# Adjusting the share of Ti replaced by Nb to reach a set formation energy in Ti3Al5Co4 (Pm)

Using r2SCAN in the unnamed plane-wave code, we determined the share of Ti replaced by Nb required for the formation energy of Ti3Al5Co4 (Pm) to equal −0.267 eV/atom within 0.006 eV/atom. Runs are available at 0, 33.3, 66.7 and 100 % and at no other settings.

We began at 0 %, which yielded −0.311 eV/atom. An extreme setting was used for the first run, and its value fell short of the target. The remaining candidates therefore all lay to one side of it. Moving to 66.7 % gave −0.236 eV/atom. From a linear estimate through the last two runs, the target should be reached at roughly 39 %. At 33.3 %, the closest accessible setting, the value was −0.264 eV/atom. With this value inside the tolerance, the search was concluded.